At which share of Ru replaced by Ni does the lattice parameter c of GaRu (CsCl type) come to 5.1053 Å, within 0.0030 Å? This was determined from PET-OMAD-S calculations in UPET 0.3.1. Within this study, runs can be made at 0, 33.3, 66.7 and 100 % and at no other setting.

A first calculation at 100 % results in 4.9805 Å.

66.7 % was tried next, because the first run, made at the end of the range of settings, gave a value that was too low and left candidates on one side only. It gave 5.1043 Å.

The result agrees with the target of 5.1053 Å within the tolerance, so the search stopped here.